## Which strain along [1-100] under uniaxial stress gives Sc2Ge2Te5 (P-3m1) the minimum direct gap we want

Take Sc2Ge2Te5 (P-3m1). Which strain along [1-100] under uniaxial stress gives it a minimum direct gap of 0.684 eV, to within 0.008 eV? We'll find out by running rev-vdW-DF2 in Quantum ESPRESSO. We can't pick any setting we like. We can run at 0, +1, +2 and +3 %, and only there.

At +1 %, the result is 0.744 eV. That's our starting point. That's too high. One run doesn't tell us which way to go. So we try +3 % next. It gives 0.623 eV. Put a straight line through those two points. The target sits at roughly +2.0 %. We run +2 %, the nearest setting, and get 0.688 eV. Close enough to 0.684 eV. We can stop.

Here are all the runs, in the order we made them.

```
strain (%)  minimum direct gap (eV)
1                             0.744
3                             0.623
2                             0.688
```